### A search among crystals that contain zinc for a prescribed maximum zone-centre phonon frequency without LO shift

Sequential r2SCAN calculations in GPAW 26.7.0 are used to identify, among 15 crystals that contain zinc, a crystal with a maximum zone-centre phonon frequency without LO shift of 163.95 cm⁻¹ within 7.00 cm⁻¹.

From earlier calculations, the candidates have the following mean nearest-neighbour distances:

| candidate | mean nearest-neighbour distance (Å) |
|---|---|
| NaZn3 (Cu3Au type) | 2.896 |
| ZnTe (wurtzite) | 2.640 |
| ZnCuP (half-Heusler) | 2.440 |
| MgZnSeS (P3m1) | 2.429 |
| MgZn2HgSe4 (Pmm2) | 2.501 |
| ZnHgTeS (Pmm2) | 2.506 |
| ZnBiAsSe (R3m) | 2.546 |
| ZnGeAs2 (I-42d) | 2.444 |
| ZnHg3Te4 (P-43m) | 2.730 |
| ZnCd (Fd-3m) | 2.879 |
| Zn2TeSe (R3m) | 2.497 |
| ZnHgSe2 (P3m1) | 2.508 |
| ZnTe (P6_422) | 2.683 |
| ZnS (wurtzite) | 2.328 |
| RbZn4As3 (P4/mmm) | 2.650 |

The selection is guided by earlier results for crystals that contain zinc: in these, the maximum zone-centre phonon frequency without LO shift mostly falls as the mean nearest-neighbour distance rises. For ZnTe (wurtzite), the first candidate, the calculated maximum zone-centre phonon frequency without LO shift is 176.43 cm⁻¹. Since the result is too high, the next candidate has a larger mean nearest-neighbour distance. ZnTe (P6_422), with 2.683 Å, gives 190.45 cm⁻¹. ZnTe (P6_422) departs from the assumed trend, so factors other than mean nearest-neighbour distance also contribute. The search continues. The next candidate, ZnHg3Te4, has a larger mean nearest-neighbour distance of 2.730 Å, chosen because the last result was too high. Its result is 159.68 cm⁻¹. With this result, the crystal matching the target of 163.95 cm⁻¹ is found.